Find one of 11 crystals of three elements whose maximum atomic spin moment is 7.12 μB, within 0.10 μB. You compute the candidates one after another using PBE+U in VASP.

We start from known values. The next table gives the volume per atom of each candidate from earlier work.

| candidate | volume per atom (Å³) |
|---|---|
| Gd5In3Cu2 (Cmcm) | 26.3 |
| Lu2Mn2O5 (Pbam) | 13.3 |
| La5Gd2Pt16 (I-42m) | 20.7 |
| FeCu5F8 (R-3m) | 14.1 |
| InFeF6 (P4_2nm) | 14.9 |
| Eu6Ag23P (Fm-3m) | 22.0 |
| Cr2Ag4O5 (Fddd) | 13.8 |
| EuPd2C2 (Fddd) | 15.2 |
| Eu2MoB2 (Pnma) | 22.4 |
| GdBS3 (Pna2_1) | 19.8 |
| Gd3Co3C (Fd-3m) | 18.3 |

Past results for crystals of three elements guide the search. In these crystals a larger volume per atom mostly means a larger maximum atomic spin moment. First you compute GdBS3 and get 6.87 μB. Too low, so you choose La5Gd2Pt16, whose volume per atom is larger at 20.7 Å³. The calculation gives 6.90 μB. That is too low, so the next candidate has a larger volume per atom: Eu6Ag23P, with 22.0 Å³. It gives 6.74 μB. The result for Eu6Ag23P moves away from the target, against the rule of thumb, so the volume per atom is not all that counts. The search continues. To raise the value, you take Eu2MoB2, with a larger volume per atom (22.4 Å³), and obtain 6.73 μB. The rule of thumb fails for Eu2MoB2, whose result lies further from the target. Other factors besides the volume per atom matter, and the search continues. To raise the value, you take Gd5In3Cu2, with a larger volume per atom (26.3 Å³), and obtain 7.09 μB. The value is close enough to 7.12 μB, so this crystal is the answer.